# Identifying a crystal with the required minimum optical phonon frequency among crystals that contain arsenic

From a set of 11 crystals that contain arsenic, a crystal with a minimum optical phonon frequency of 67.93 cm⁻¹ is sought, with a tolerance of 4.00 cm⁻¹. The minimum optical phonon frequency is computed for one candidate at a time using SevenNet-l3i5 in SevenNet 0.13.0. The bulk modulus of each candidate is known from earlier calculations and is listed below.

```
candidate	bulk modulus (GPa)
AlNi5As (P4/mmm)	181.4
Al2Ga3AsP4 (R3m)	75.0
Ga7As5N2 (R3m)	66.2
In5Sb2As2P (Imm2)	43.4
GaCo2As (P2_1)	152.7
GaIn4As5 (R3m)	49.6
CuAsO (Pnma)	61.5
Ta2AsP (P-6m2)	148.6
In6AsN5 (P31m)	102.3
Ga4In4As3P5 (Cm)	59.0
Ta2NbAs2P (Pm)	136.6
```

Among crystals that contain arsenic, a higher bulk modulus has mostly been found together with a higher minimum optical phonon frequency in earlier results, and the search is directed accordingly.

Starting with In5Sb2As2P, the result obtained is 31.67 cm⁻¹. Since the result falls short of the target, the next candidate should have a higher bulk modulus. In6AsN5, at 102.3 GPa, is selected and yields 68.05 cm⁻¹. At 68.05 cm⁻¹, the value for In6AsN5 is sufficiently close to 67.93 cm⁻¹, completing the search after two runs.